Here the question is which crystal among 9 crystals of space group R3m reaches a formation energy of -0.42 eV/atom, within 0.10 eV/atom. We calculate the formation energy candidate by candidate with WC in SIESTA.

Earlier calculations already give the volume per atom for each candidate, as listed in the following table.

| candidate | volume per atom (Å³) |
|---|---|
| InAlN2 | 13.1 |
| In2AsP | 27.3 |
| SnPbTeS | 28.8 |
| Zn3CdSeS3 | 21.2 |
| Cd3Hg2Te5 | 34.6 |
| CaHfO2F2 | 12.1 |
| ZnCdTeSe | 28.5 |
| SrHfO2F2 | 13.1 |
| BaHfO2F2 | 14.3 |

We can guide the search with a trend seen in earlier results for crystals of space group R3m: where the volume per atom is larger, the formation energy is mostly higher as well.

We start with BaHfO2F2, whose formation energy comes out as -3.62 eV/atom.

Because the value is below the target, we look for a larger volume per atom and take SnPbTeS (28.8 Å³). Its result is -0.45 eV/atom.

With this result the search is over, because this crystal is the one being sought.